Among 11 crystals that contain zinc, we look for one whose effective hole mass comes to 0.63 mₑ, with a tolerance of 0.05 mₑ. We compute the effective hole mass candidate by candidate, using PBEsol in VASP.

The table below lists the band gap for each candidate, taken from earlier calculations.

```
candidate       structure  band gap (eV)
Mg3ZnSe4            P-6m2          0.711
Zn8SeS7              P3m1          1.570
MgZnHgTe3            C222          0.711
Zn3CdSe4            P-43m          0.968
LiZnSb       half-Heusler          0.758
Zn3Cd2SeS4             Cm          1.295
ZnPCN                Fdd2          1.551
Mg2Zn3CdO6           P31m          1.190
Zn3CdHgTe5             Cm          0.557
Mg3Zn3Se4S2         P-4m2          1.878
HfZn2SnO6          P2_1/c          2.432
```

The choice follows a trend from earlier results. In crystals that contain zinc, the effective hole mass is mostly larger when the band gap is larger.

1. We start with Zn3CdSe4, whose effective hole mass comes out at 0.20 mₑ.
2. The value falls short of the target. We therefore try ZnPCN, which has a larger band gap of 1.551 eV, and obtain 1.29 mₑ.
3. From a linear estimate based on the last two results, we expect the target near a band gap of 1.198 eV. The nearest remaining candidate is Mg2Zn3CdO6, at 1.190 eV, which yields 0.63 mₑ.

That is close enough to 0.63 mₑ, and the search ends with this crystal.